### The Fermi velocity of YSc (WC type) as a function of biaxial strain in the (0001) plane: work so far

For YSc (WC type), the task is to tune the biaxial strain in the (0001) plane until the Fermi velocity is 2.15 ×10⁵ m/s, within 0.01 ×10⁵ m/s. Each setting is calculated with PBE in CP2K. The setup allows runs at -2.4, -1.2, 0 and +2.4 % only, and nothing in between.

At 0 %, the starting point, the result is 2.31 ×10⁵ m/s. This is too high. A single run says nothing about which way the value moves, so we tried +2.4 % as well and got 2.42 ×10⁵ m/s. From a linear estimate through the last two points, the target lies near -3.5 %. We ran the closest available setting, -2.4 %, and obtained 2.15 ×10⁵ m/s. That meets the target of 2.15 ×10⁵ m/s within the tolerance, which ends the search after three runs.